### Finding a match for a specified mean nearest-neighbour distance among crystals that contain caesium

We searched among 13 crystals that contain caesium for one with a mean nearest-neighbour distance of 2.0814 Å, within 0.0500 Å, calculating the mean nearest-neighbour distance with MACE-MPA-0 in MACE 0.3.16 for one candidate at a time. For all candidates, the mean atomic mass is available in advance and is summarized below.

| candidate | structure | mean atomic mass (u) |
|---|---|---|
| CsTlO | C2/m | 118 |
| CsAg3S2 | C2/m | 87 |
| CsRbAl2As2O7 | Imm2 | 41 |
| CsRbCa2Y2Te6 | C2/m | 103 |
| Cs4NCl | P-43m | 97 |
| CsKNb2O6 | P4/mmm | 45 |
| CsRbAgAuCl6 | F-43m | 74 |
| Cs4ZnAsP | R3m | 100 |
| CsTlCl3 | cubic perovskite | 89 |
| CsGeI3 | P4/mbm | 117 |
| Cs2MoCl6 | Fm-3m | 64 |
| CsKH4SO5 | Cm | 24 |
| CsNaAu2 | P4/mmm | 137 |

The choice of candidates was guided by earlier results for crystals that contain caesium, in which a higher mean atomic mass mostly goes together with a larger mean nearest-neighbour distance.

The initial calculation, for Cs4ZnAsP, gives 3.0272 Å. This is above the target, so we turned to a crystal with a lower mean atomic mass, namely CsRbAl2As2O7 (41 u), which gives 1.9808 Å. A straight line through the last two results puts the target at a mean atomic mass of about 47 u. Of those left, CsKNb2O6 comes nearest (45 u), and it gives 2.2267 Å. The search does not yield a crystal with the desired properties. On the basis of the results already in hand and the rule that directed the choice of candidates, such a crystal would have a mean atomic mass from 41 u to 45 u, but none of the untried candidates lies in this range. The nearest approach to it came from CsRbAl2As2O7, with 1.9808 Å.